Selecting crystals of three elements by density

The target is a density of 8.12 g/cm³, within 0.30 g/cm³, among 8 crystals of three elements. Each candidate is calculated in turn with PBEsol, using VASP 6.6.1. Each candidate's mean atomic mass, known beforehand, is given in the following table.

| candidate | structure | mean atomic mass (u) |
|---|---|---|
| ZnHg3S4 | P6_3mc | 99 |
| Co2Ni2Pt | R-3m | 86 |
| Si6Ge3Sn7 | Pm | 76 |
| Na2CO3 | P6_3/mcm | 18 |
| Pt4SiPb3 | Pm | 179 |
| MgInBr3 | Pnma | 76 |
| CaSe3C | R-3c | 58 |
| LaAlHg2 | Heusler | 142 |

Earlier results for crystals of three elements show that those with a higher mean atomic mass mostly have a higher density. This guides the choice among the candidates.

Si6Ge3Sn7 comes first. Its density is 4.79 g/cm³. Since the result falls short of the target, ZnHg3S4 follows, its mean atomic mass being higher at 99 u. The result is 6.95 g/cm³. The value is below the target. A candidate with a higher mean atomic mass, LaAlHg2 at 142 u, gives 9.98 g/cm³. For a target of 8.12 g/cm³, the results and the search rule narrow the mean atomic mass to the range from 99 u to 142 u. No remaining candidate lies in that range. The nearest value found belongs to ZnHg3S4: 6.95 g/cm³.